The goal is a minimum direct gap of 1.326 eV for Sc5Al2N7 (R-3m), within 0.008 eV, by adjusting the strain along [0001] under uniaxial stress. The runs below were done with PBE in VASP. Of all the settings one might want, only -2, -1, 0, +1 and +2 % can actually be computed.

A first run at 0 % comes out at 1.289 eV.

The value is below the target. With only one point the direction is unknown, so I tried -2 % next, which gives 1.363 eV.

From a straight line through the two most recent results, the target should be at about -1.0 %. The run at -1 %, as close as possible to that, gives 1.327 eV.

That counts as a match for the target, and the search is finished after three runs.